# Finding the strain along [010] under uniaxial stress that gives ZrTiN2 (C2/m) the volume per atom I want

To find the strain along [010] under uniaxial stress at which ZrTiN2 (C2/m) has a volume per atom of 10.56 Å³ (within 0.01 Å³), I ran a series of PBEsol calculations with VASP 6.6.1. The choice is restricted to -0.8, 0, +0.8 and +1.6 %, since those are the only settings at which runs can be made.

The first run, at 0 %, gives 10.60 Å³. The value so far is too high, and since stretching a crystal usually gives it more volume, the next setting to try is −0.8 %, which gives 10.56 Å³. That is within the tolerance of the target, so the search stops here.